Calculations with SevenNet-l3i5 in SevenNet are used to identify which of 10 crystals that contain bismuth reaches a mean nearest-neighbour distance of 2.64 Å, within 0.04 Å. The candidates are treated one at a time.

The mean atomic mass is already known for each candidate and is listed in the following table.

| candidate | structure | mean atomic mass (u) |
|---|---|---|
| Sr2NbBiO6 | P4/mmm | 57 |
| NiBiO3 | R-3c | 63 |
| HoPtBi | P4_2/mmc | 190 |
| KTi2BiO6 | Amm2 | 44 |
| NaLiBi2O6 | R3 | 54 |
| TlPd6BBi | P-6 | 118 |
| CaMg2Bi2 | P-3m1 | 101 |
| KCaZrBiO6 | F-43m | 48 |
| Ni6Bi5Sb | R32 | 127 |
| SrCrPbBiSe6 | F-43m | 103 |

Earlier results for crystals that contain bismuth show that those with a higher mean atomic mass mostly also have a larger mean nearest-neighbour distance, and this guides the choice among the candidates. Beginning with HoPtBi, the mean nearest-neighbour distance is found to be 2.96 Å. Since the value is too high, the next candidate should have a lower mean atomic mass. Ni6Bi5Sb, with 127 u, gives 2.64 Å. This crystal is therefore the one sought, and the search ends here.